**Locating the biaxial strain in the (010) plane at which Al2GaN3 (Cm) reaches a set minimum direct gap**

We search for the biaxial strain in the (010) plane that brings the minimum direct gap of Al2GaN3 (Cm) to 3.31 eV, allowing 0.02 eV, using PBEsol in VASP. We can run the calculation at -1.5, -0.75, 0, +0.75 and +1.5 %, but not at any other setting.

A first run at -0.75 % yields 3.36 eV.

Too high, but a single run does not tell us the direction. At 0 % the result is 3.31 eV.

With this, the target is met and the search is complete.